# Dependence of the band gap of WSeS (P3m1) on the biaxial strain in the (0001) plane

The question is at which biaxial strain in the (0001) plane the band gap of WSeS (P3m1) reaches 0.316 eV, within 0.020 eV. Calculations with rev-vdW-DF2 in CP2K provide the answer. Calculations are available only at 0, +0.8, +1.6 and +2.4 %, so the search is confined to these settings.

The first calculation, at 0 %, gives 0.741 eV. With the first run placed at one end of the range of settings and its result too high, the remaining candidates all lay on one side, and the following run, at +1.6 %, gave 0.469 eV. According to a linear estimate from the last two runs, the target lies near +2.50 %. At +2.4 %, the nearest setting available, the calculation yields 0.329 eV. This is close enough to the target of 0.316 eV, and the search ended after three runs.